For TaSiSnC (Pmm2), the density is to be brought to 8.695 g/cm³, within 0.020 g/cm³, by choice of biaxial strain in the (001) plane. Each run is a calculation with PBEsol in VASP. Only the following settings are available for calculation: -2.4, -1.6, -0.8 and 0 %.

A first calculation at −0.8 % returns 8.647 g/cm³. The last result is too low, and stretching a crystal usually lowers its density. Accordingly, −2.4 % is tried next. It yields 8.868 g/cm³. The results at −2.4 % and −0.8 % bracket the target. A run at −1.6 %, which lies between them, gives 8.755 g/cm³. The search ends without a match. The neighbouring settings −1.6 % and −0.8 % give results on either side of 8.695 g/cm³, and both lie outside the tolerance. The nearer of the two is −0.8 % (8.647 g/cm³). Linear interpolation places the target at about −1.16 %.